Pressure as a means of setting the lattice parameter a of ZnCd5SeS5 (P3m1)

We seek the pressure at which the lattice parameter a of ZnCd5SeS5 (P3m1) equals 4.065 Å to within 0.002 Å. The calculations use PET-OMAD-S as implemented in UPET 0.3.1. Runs are limited to 0, 0.5, 1 and 1.5 GPa, and no intermediate settings are available.

The initial calculation at 0 GPa yields 4.087 Å. So far the value is too high. It is known that pressure usually shortens the lattice parameters. The search therefore moves to 1 GPa, which gives 4.064 Å. The deviation from the target is now within the tolerance. In all, two runs were made.